### Search over biaxial strain in the (001) plane for a prescribed density of LaMn2Ge2 (I4/mmm)

At which biaxial strain in the (001) plane does LaMn2Ge2 (I4/mmm) attain a density of 7.103 g/cm³, within a tolerance of 0.010 g/cm³? Calculations with MACE-MPA-0 in MACE 0.3.16 are used to answer this. Runs can be carried out at -4.5, -3, -1.5 and 0 % only.

The first run, at -4.5 %, gives 7.263 g/cm³.

With the value too high, the relation that stretching a crystal usually lowers its density determines the side on which to continue. The run at -1.5 % returns 7.107 g/cm³.

As this lies within the tolerance, the search terminates here.